### Search among films that contain gallium for a given electron affinity

Which of 10 films that contain gallium has an electron affinity within 0.04 eV of 4.13 eV? Candidates are calculated one by one with r2SCAN in VASP 6.6.1. The calculations use geometries relaxed earlier with PBEsol.

For each candidate, the band gap from earlier calculations is given below.

| candidate | crystal structure | film | band gap (eV) |
|---|---|---|---|
| Ba9GaIn2N9(0001) | – | 8 Å, In at the surface | 0.9 |
| GaN(10-10) | wurtzite | 8.3 Å | 2.0 |
| AlGaInSb3(010) | Cm | 6.6 Å | 0.2 |
| GaInAsN(11-20) | – | 7 Å, As at the surface | 0.2 |
| GaInSbAs(11-20) | P3m1 | 6.4 Å | 0.6 |
| Al4GaP5(11-20) | R3m | 5.8 Å | 0.6 |
| Al4GaSb5(11-20) | R3m | 8.7 Å | 0.9 |
| Ga3SbAs2(100) | I-4m2 | 10.3 Å | 0.8 |
| AlGa2In2P5(11-20) | R3m | 6.0 Å | 0.8 |
| GaInSbN(11-20) | P3m1 | 7.8 Å | 0.3 |

The candidates are films that contain gallium. For such films that contain gallium, earlier results link a larger band gap with a smaller electron affinity in most cases. The choice relies on this link.

The first calculation, for Al4GaP5(11-20), yields an electron affinity of 5.14 eV.

The result is too high, so the next candidate has a larger band gap: Al4GaSb5(11-20), at 0.9 eV. It gives 4.14 eV.

This crystal is the one that was looked for, and the search ends here.